Which of 8 crystals of space group Pmmm attains a Fermi velocity of 4.364 ×10⁵ m/s, within a tolerance of 0.200 ×10⁵ m/s? Candidates are calculated in turn, at the optB88-vdW level in VASP. The table below lists the volume per atom of each candidate, taken from calculations carried out previously.

```
candidate  volume per atom (Å³)
NiPdPt2                   14.52
Ti2SiGe                   15.66
TiTaW2                    16.52
TaVW2                     15.89
AlCuAgPt                  14.82
FeNiPt2                   13.71
CoNiPt2                   13.46
TaW2Mo                    16.47
```

Earlier results for crystals of space group Pmmm show that those with a larger volume per atom mostly have a higher Fermi velocity, and this guides the choice of candidate.

The calculation for CoNiPt2, the first candidate, yields 2.982 ×10⁵ m/s. This is too low, so a crystal with a larger volume per atom is taken next: NiPdPt2, whose volume per atom is 14.52 Å³. It gives 2.594 ×10⁵ m/s. That NiPdPt2 moves the result away from the target indicates that the volume per atom is only a partial guide. The search is continued. The next candidate, Ti2SiGe, has a larger volume per atom, namely 15.66 Å³, since the last result was too low. Its value is 3.352 ×10⁵ m/s. Being too low, the result points towards a larger volume per atom. The choice falls on TiTaW2 (16.52 Å³), which gives 4.386 ×10⁵ m/s. As the value lies within the tolerance of the target, this crystal is the one sought, found after four runs.